Objective: identify which of 12 crystals that contain silicon has a minimum direct gap of 1.34 eV, within 0.30 eV. The minimum direct gap is calculated for one candidate at a time with GLLB-SC in GPAW. The crystal structures were relaxed beforehand with PBE.

The following table gives the mean atomic mass of every candidate, which is available in advance.

```
candidate              mean atomic mass (u)
SiGe3O8 (P2/m)                        31.16
Ti3Pt3SiGe2 (P3m1)                   100.24
SiGe2Sn (I-42d)                       73.01
GeSiC2 (P-4m2)                        31.18
ZrSiO4 (C2)                           30.55
HfPtSi (half-Heusler)                133.89
Si14GeSn (P-42m)                      36.53
Si9Pb (I-4)                           46.00
Si7SnC8 (Cm)                          25.71
HfSi2GeO8 (Pmmm)                      36.27
Si2GeO6 (C222)                        24.98
SiGe5N8 (Pm)                          35.95
```

Among crystals that contain silicon, a higher mean atomic mass has mostly gone with a smaller minimum direct gap in earlier results. The next candidate is chosen on this basis. Candidate 1: SiGe5N8. Calculated minimum direct gap: 3.83 eV. To lower the result, SiGe2Sn is chosen, whose mean atomic mass is higher (73.01 u). Its value is 0.43 eV. To raise the result, Si9Pb is chosen, whose mean atomic mass is lower (46.00 u). Its value is 1.42 eV. This crystal meets the criterion, which concludes the search.